A crystal with a band gap of 5.3 eV, to within 0.2 eV, is to be found among 14 crystals that contain germanium. Each candidate is calculated in turn with HSE06@PBE in GPAW. All calculations were performed on structures previously relaxed with r2SCAN.

Known values of the mean atomic mass for the candidates are given in the following table.

| candidate | structure | mean atomic mass (u) |
|---|---|---|
| GeSeS | I2_12_12_1 | 61.22 |
| GeSnO4 | P-6m2 | 42.56 |
| Zr3GeO8 | Pmmm | 39.52 |
| Ru2Ge3 | P-4c2 | 84.01 |
| ZrSi2GeO8 | C2/m | 29.00 |
| Mg2HfGeO6 | Cc | 39.57 |
| MgZnSiGeN4 | P1 | 30.80 |
| ZrHfSiGeO8 | I-4 | 41.54 |
| Ge2SnTe3 | Cm | 107.80 |
| Cs2GeCl6 | Fm-3m | 61.24 |
| Ge2SiN4 | Cc | 32.77 |
| GeSn2Te2Se | P3m1 | 107.37 |
| Hf2SiGeO8 | I-4 | 48.81 |
| Li2GeO3 | Cmc2_1 | 22.42 |

Among crystals that contain germanium, a higher mean atomic mass has mostly been found together with a smaller band gap in earlier results, and the selection was guided accordingly.

The calculation for the first candidate, Ge2SiN4, yields 4.2 eV. With the result too low, Li2GeO3 is taken next, as its mean atomic mass of 22.42 u is lower. It gives 5.7 eV. The straight line through the two latest results indicates a mean atomic mass of about 25.18 u. Among those left, ZrSi2GeO8, at 29.00 u, is nearest. It yields 5.2 eV. The target 5.3 eV is thereby met, so this crystal was taken as the one looked for.